Calculations with PBE+D3(BJ) in CP2K are used to locate the strain along [001] under uniaxial stress at which the volume per atom of Ca4Bi2O (I4/mmm) equals 26.28 Å³ to within 0.05 Å³. Runs are available only at -3, -1.5, 0, +1.5 and +3 %.

A first calculation at +3 % yields 26.77 Å³. Because stretching a crystal usually gives it more volume, a value that is too high calls for a move toward +1.5 %. That run gives 26.52 Å³. The last two results, joined by a straight line, point to about +0.1 %. We run the nearest available setting, 0 %, and obtain 26.28 Å³. This is within the tolerance, and the search ends.

The table below lists all runs described above in the order in which they were made.

\begin{tabular}{lr}
\hline
strain (\%) & volume per atom (Å³) \\
\hline
3 & 26.77 \\
1.5 & 26.52 \\
0 & 26.28 \\
\hline
\end{tabular}